**Setting the mean nearest-neighbour distance of W2C (Pbcn) by varying the biaxial strain in the (001) plane**

The mean nearest-neighbour distance of W2C (Pbcn) depends on the biaxial strain in the (001) plane. Runs with PBE in VASP are used to find where it comes to 2.105 Å, within 0.002 Å. Runs can only be done at -2.4, -1.6, -0.8 and 0 %. Nothing in between is available.

Starting at 0 %, the calculation returns 2.115 Å. We know that stretching a crystal usually moves its atoms apart. With the value so far too high, the next setting to try is -1.6 %. It gives 2.099 Å.

From a linear estimate through the last two points, the target lies near -1.00 %. The closest available setting, -0.8 %, yields 2.109 Å. Between the neighbouring settings -1.6 % and -0.8 % the result passes 2.105 Å, yet neither lands within the tolerance. -0.8 % is nearer, at 2.109 Å. By straight-line interpolation, the target would be reached at about -1.12 %.